Using SevenNet-0 in SevenNet, we calculate the Young's modulus of 12 crystals that contain antimony one at a time until one comes to 109.34 GPa, within 3.00 GPa. From earlier calculations, the candidates have these values of volume per atom:

<table>
<tr><th>candidate</th><th>structure</th><th>volume per atom (Å³)</th></tr>
<tr><td>Ga3SbP2</td><td>P3m1</td><td>23.297</td></tr>
<tr><td>Al3In3Sb2As3P</td><td>P31m</td><td>28.034</td></tr>
<tr><td>In3TlSb4</td><td>P3m1</td><td>37.205</td></tr>
<tr><td>In2SbP</td><td>R3m</td><td>31.383</td></tr>
<tr><td>Ga5SbAs2P2</td><td>R3m</td><td>23.533</td></tr>
<tr><td>Ga3In3Sb3AsP2</td><td>Pm</td><td>28.629</td></tr>
<tr><td>CdSiSbN</td><td>P3m1</td><td>20.999</td></tr>
<tr><td>AlIn3Sb2P2</td><td>Cm</td><td>29.509</td></tr>
<tr><td>In4Sb2AsP</td><td>R3m</td><td>32.205</td></tr>
<tr><td>Si3Sb4</td><td>P6_3</td><td>32.646</td></tr>
<tr><td>TaSbO5</td><td>Amm2</td><td>14.154</td></tr>
<tr><td>PbSbAsO6</td><td>P312</td><td>14.298</td></tr>
</table>

Earlier results for crystals that contain antimony show that those with a larger volume per atom mostly have a lower Young's modulus. This guides the choice of the next candidate. The first candidate is Si3Sb4, with a Young's modulus of 22.01 GPa. The value is below the target, so we turn to a crystal with a smaller volume per atom. For CdSiSbN, at 20.999 Å³, the result is 32.68 GPa. Too low. The next candidate, TaSbO5, has a smaller volume per atom (14.154 Å³) and gives 179.96 GPa. That is too high, so next we take a crystal with a larger volume per atom: PbSbAsO6, whose volume per atom is 14.298 Å³. It gives 108.45 GPa. Since the result lies within the tolerance, this is the crystal sought and no further candidates need checking.